The band gap of crystals that contain selenium: a search for a set value

Which of 11 crystals that contain selenium has a band gap of 1.77 eV, within 0.10 eV? We calculate the band gap for one candidate at a time, with HSE06 in VASP 6.6.1. Before these calculations, all structures had been relaxed with r2SCAN. The table gives the known mean atomic mass of each candidate.

```
candidate           mean atomic mass (u)
MgZnSeS (R3m)                         50
MgZn3Te2Se2 (C2)                      79
Ba2CdSe2F2 (P-4m2)                    83
MgZn3Te2Se2 (P3m1)                    79
Cd2SeS (P-4m2)                        84
Ca2CdSe2F2 (P-4m2)                    56
HgSe (zinc blende)                   140
Sr2CdSe2F2 (P-4m2)                    69
Cu3AsSe2S2 (Cmm2)                     61
TiSeS (Cc)                            53
Mg3ZnSe2S2 (C2)                       45
```

For crystals that contain selenium, earlier results link mean atomic mass and band gap. Where the mean atomic mass is higher, the band gap is mostly smaller. This helps us pick candidates.

We start with HgSe. The result is 0.00 eV. The result is too low. A crystal with a lower mean atomic mass should help. We choose Cd2SeS, at 84 u, and get 1.75 eV. The result for Cd2SeS, 1.75 eV, lies within the tolerance. We stop after two runs.